Aim: among 10 crystals of space group P-6m2, find one with a longitudinal speed of sound of 8.0 km/s, within 0.2 km/s. Candidates are calculated one by one with MACE-MPA-0 in MACE. The table lists the mean nearest-neighbour distance for each candidate, taken from earlier calculations.

```
candidate  mean nearest-neighbour distance (Å)
CoNiRu2                                  2.564
Ni7Si4                                   2.318
Ni4WMo3                                  2.629
Ag2AuSn                                  2.932
Ta3Nb5N8                                 2.223
MgAg6P4                                  2.678
Co4PtGe                                  2.432
Ni3SnBi                                  2.524
NbCrC2                                   2.118
MnFe2Pd                                  2.522
```

Among crystals of space group P-6m2, a larger mean nearest-neighbour distance has mostly gone with a lower longitudinal speed of sound in earlier results. The search uses this as a guide, within crystals of space group P-6m2. First candidate: MnFe2Pd. It gives 4.6 km/s. Below the target, so the search moves to a smaller mean nearest-neighbour distance. NbCrC2, with 2.118 Å, gives 8.0 km/s. Having found the crystal that meets the target, the search stops after two runs.